Screening crystals of three elements for a target effective hole mass

The search looked for an effective hole mass of 0.35 mₑ, within 0.02 mₑ, among 10 crystals of three elements. Each candidate was calculated in turn in GPAW at the r2SCAN+D3(BJ) level. Before these calculations, all structures had been relaxed with r2SCAN.

The band gap of each candidate, known from earlier calculations, was as follows.

```
candidate        band gap (eV)
Ga2BN3 (R3)               3.13
Al5As3P2 (Imm2)           1.76
LiSbS2 (P3m1)             0.72
Cu2HgI4 (I-42m)           0.93
Cd2TeSe (Cm)              0.92
Ga2CdS4 (Ama2)            1.41
Al3As2P (P3m1)            1.75
Ga5As3P2 (Imm2)           1.52
In5As3P2 (Imm2)           0.41
LiAsSe2 (C2/m)            0.48
```

Among crystals of three elements, a larger band gap had mostly gone with a larger effective hole mass in earlier results. The choice was guided by this.

The calculation for Ga2BN3, the starting candidate, gave 0.60 mₑ. The value lay above the target, so Al5As3P2, with a smaller band gap (1.76 eV), followed. It gave 0.35 mₑ. This was the crystal sought, and the search ended after two runs.